### Which of the crystals that contain silver meets a target longitudinal speed of sound

The aim is to find, among 13 crystals that contain silver, one with a longitudinal speed of sound of 4.426 km/s, within 0.100 km/s. Candidates are calculated one by one with PBE in the unnamed code.

The table lists the volume per atom for each candidate, taken from earlier calculations.

| candidate | volume per atom (Å³) |
|---|---|
| AgAu7 (Fm-3m) | 17.9 |
| AgSbO3 (Fd-3m) | 14.2 |
| MgAg (CsCl type) | 18.6 |
| Cd2AgCCl (Imma) | 19.0 |
| Li2Ag2SO (Immm) | 17.7 |
| ScAg (CsCl type) | 20.3 |
| Ag3SI (R3) | 24.1 |
| LaTi2AgO6 (P4/mmm) | 12.0 |
| CuAgPd2 (C2/m) | 15.1 |
| InAg7O4 (C2/m) | 19.3 |
| MgZrTlAg (F-43m) | 21.2 |
| CdAg2GeSe4 (I-42m) | 27.3 |
| CuAgSn (I4/mmm) | 19.0 |

The choice draws on earlier results for crystals that contain silver: there, a larger volume per atom usually comes with a lower longitudinal speed of sound.

For MgZrTlAg, the first candidate, the longitudinal speed of sound comes out as 3.715 km/s. The value falls short of the target, which points to a smaller volume per atom. MgAg, with 18.6 Å³, gives 4.117 km/s. The last two results, joined by a straight line, place the target at a volume per atom of about 16.6 Å³. Li2Ag2SO, at 17.7 Å³, is nearest and gives 3.656 km/s. The result for Li2Ag2SO moved away from the target, against the rule of thumb, so the volume per atom is not all that counts. The search goes on. A smaller volume per atom should raise the result, so CuAgPd2 (15.1 Å³) follows and gives 4.387 km/s. With this result, the crystal sought is found after four runs.